## Search of crystals that contain selenium for a given mean nearest-neighbour distance

Search across 10 crystals that contain selenium. Target mean nearest-neighbour distance: 2.2626 Å ± 0.0200 Å. Each candidate is run with PBE in VASP 6.6.1. The table lists the known mean atomic mass of each candidate.

| candidate | structure | mean atomic mass (u) |
|---|---|---|
| Cd3CoSeS3 | Amm2 | 71.4 |
| Zn5Sn2SeS6 | R3m | 59.7 |
| Cu3Se2S | Cmcm | 63.4 |
| CuBiSe2 | R3m | 107.6 |
| Cu5Se2S3 | R3m | 57.2 |
| NaLiTiCu2Se4 | P-42m | 57.9 |
| K2Hg3Ge2Se8 | C2 | 97.1 |
| Te5Se | C2 | 119.5 |
| Hg7Se5S2 | R3m | 133.1 |
| SbAsTe2Se | Imm2 | 106.2 |

Among crystals that contain selenium, earlier results link a higher mean atomic mass to a larger mean nearest-neighbour distance in most cases. The search uses this to pick the next candidate.

1. First candidate: K2Hg3Ge2Se8. Mean nearest-neighbour distance: 2.5551 Å.
2. Result too high. Next candidate Cu5Se2S3, mean atomic mass 57.2 u, lower than before. Result 2.2718 Å.

This crystal is the one the search was looking for.